### Screening films with (11-20) faces that contain selenium by ionisation energy

Which of 11 films with (11-20) faces that contain selenium has an ionisation energy of 5.40 eV, within 0.05 eV? You calculate the ionisation energy for one candidate at a time with PBEsol in GPAW with local orbitals. The table below lists the band gap of each candidate, taken from earlier calculations.

| candidate | crystal structure | film | band gap (eV) |
|---|---|---|---|
| ZnCdTeSe(11-20) | P3m1 | 4.3 Å | 2.7 |
| Pb2SeS(11-20) | R-3m | 8.5 Å | 1.1 |
| MgHgTeSe(11-20) | P3m1 | 8.9 Å | 1.3 |
| Sn2SeS(11-20) | R-3m | 4.1 Å | 1.2 |
| Zn2CdTe2Se(11-20) | P3m1 | 6.4 Å | 1.8 |
| Cd2HgTe2Se(11-20) | P3m1 | 4.5 Å | 1.9 |
| GaAgTeSe(11-20) | P3m1 | 9.6 Å | 0.8 |
| MgCdSeS(11-20) | – | 8 Å, Se at the surface | 2.1 |
| GaAuTeSe(11-20) | R3m | 4.3 Å | 1.6 |
| Zn3SeS2(11-20) | P3m1 | 3.9 Å | 2.9 |
| GeSnSeS(11-20) | R3m | 8.0 Å | 0.8 |

We pick candidates with a simple rule that holds for films with (11-20) faces that contain selenium: a larger band gap usually comes with a higher ionisation energy.

The first candidate is GeSnSeS(11-20), and its ionisation energy comes out as 4.64 eV. The result lies below the target. You move to a larger band gap and pick Zn2CdTe2Se(11-20) (1.8 eV), which yields 5.41 eV. The value is close enough to 5.40 eV, so this crystal is the answer.